## Exercise: screening crystals that contain palladium for a target maximum atomic spin moment

The task is to find, among 13 crystals that contain palladium, a crystal with a maximum atomic spin moment of 0.71 μB, within 0.10 μB. The maximum atomic spin moment is computed for one candidate after another, using PBE in FLEUR.

Before starting, we collect the density of states near the Fermi level of each candidate. These results come from earlier calculations and appear in the table below.

| candidate | DOS within 0.2 eV of the Fermi level (states/eV per atom) |
|---|---|
| Ni6Pd (R-3) | 1.686 |
| FeNiPdIr (Pmmm) | 0.936 |
| CoPd2Pt (Cm) | 1.121 |
| MnPdAs (P-62m) | 0.443 |
| MnFePd2 (I-4m2) | 0.674 |
| MnCoCu3Pd3 (P-4m2) | 1.034 |
| Ni3Pd (Fm-3m) | 1.606 |
| CoPd (P3m1) | 0.956 |
| Mn2Ag3Pd3 (I4mm) | 0.338 |
| MnPd (CsCl type) | 0.540 |
| Fe3Pd2 (I4/mmm) | 0.693 |
| CoNiPd (I4mm) | 1.096 |
| FePd3 (I4/mmm) | 0.708 |

We can use a trend found in earlier results for crystals that contain palladium. In these crystals, the maximum atomic spin moment is mostly smaller where the density of states near the Fermi level is higher. That guides our choice.

We start with FeNiPdIr. The calculation gives 3.08 μB. We are above the target. We therefore move to a higher density of states near the Fermi level. The candidate Ni3Pd has 1.606 states/eV per atom and gives 0.69 μB. The value matches the target within the tolerance. This crystal is the one sought, found after two runs.